# Sifting through crystals that contain cobalt for a given transverse speed of sound

The search here runs through 12 crystals that contain cobalt, looking for a transverse speed of sound of 3.04 km/s within 0.04 km/s. Each candidate is calculated in turn with EAM, using LAMMPS. Already on hand for all candidates is the mean atomic mass, given below.

| candidate | mean atomic mass (u) |
|---|---|
| CoNi2Cu2 (R3m) | 60.7 |
| Co2Cu2Pt (R3m) | 88.0 |
| Co2Cu4PdPt (P4mm) | 84.2 |
| CoNiPt2 (R-3m) | 126.9 |
| CoCu2Ag (P2/m) | 73.5 |
| Co2PdPt (P2_1/m) | 104.8 |
| CoNiCuPt (Pmmm) | 94.1 |
| Fe3Co (Immm) | 56.6 |
| CoCu (Cmmm) | 61.2 |
| Fe3CoNi8 (Pmmm) | 58.0 |
| CoNi6Pt (P4/mmm) | 75.8 |
| Fe5Co4Pd (P4/m) | 62.1 |

Guided by earlier results for crystals that contain cobalt, the search relies on the finding that those with a higher mean atomic mass mostly show a lower transverse speed of sound.

First up is Fe5Co4Pd, with a result of 2.75 km/s. Since the value is below the target, Fe3Co follows, its mean atomic mass of 56.6 u being lower. It returns 3.04 km/s. This is the crystal the search was looking for, found after two runs.